# Finding the strain along [001] under uniaxial stress that gives FeS2 (Pnnm) its desired band gap

At which strain along [001] under uniaxial stress does the band gap of FeS2 (Pnnm) reach 0.97 eV, within 0.01 eV? Calculations with PW91 in FLEUR are used to answer this question. The geometries were not optimised in these calculations but taken from an earlier relaxation with LDA. Within this study, a crystal can be computed at -1.6, -0.8, 0, +0.8 and +1.6 % only.

The search begins at 0 %, where the result is 1.01 eV. This is too high, and a single run does not show which way to go, so a second run is made at −1.6 %. It gives 0.92 eV. A linear estimate from the two most recent results points to roughly −0.71 %. The closest setting that can be used is −0.8 %, and it yields 0.97 eV. With this result inside the tolerance, the search is complete after three runs.